**Matching a target change in volume per atom across point defects in crystals that contain zinc**

Which of 10 point defects in crystals that contain zinc has a change in volume per atom of -0.84 %, within 0.10 %? We calculate the change in volume per atom one candidate at a time with r2SCAN in GPAW. Previous calculations supply the distance to the site's neighbours for all candidates. We list them here.

```
candidate   crystal structure                      defect  mean distance to neighbours (Å)
ZnAl2Se4                  I-4                      25% Ge                            2.537
ZnO                  wurtzite                    12.5% Al                            1.806
ZnHg2Te3                 Imm2                    16.7% Bi                            2.764
ZnS                    P6_3mc                     4.17% P                            2.305
HfZn2             cubic Laves  Au-doped, cell of 24 atoms                            2.632
ZnTe                   P6_422                    8.33% As                            2.439
Zn2TeSe                  P3m1                      25% Al                            2.578
ZnCd3O4                 P-43m  Al-doped, cell of 32 atoms                            1.795
Zn6SeS5                  P3m1                      20% As                            2.453
Mg2ZnCdTe4                 Cm                      25% In                            2.947
```

Among point defects in crystals that contain zinc, a larger distance to the site's neighbours mostly goes with a larger change in volume per atom, according to earlier results. This guides which candidate we try.

We begin with ZnS with 4.17% P and obtain a change in volume per atom of 0.09 %. Since the value is too high, we try ZnO with 12.5% Al, which has a smaller distance to the site's neighbours (1.806 Å). It gives 0.10 %. For ZnO with 12.5% Al, the value goes the wrong way, which shows that the distance to the site's neighbours is not all that counts. We need a lower result, so we take Al-doped ZnCd3O4, with a smaller distance to the site's neighbours of 1.795 Å. The calculation gives -0.78 %. This crystal matches the target of -0.84 %, and the search ends.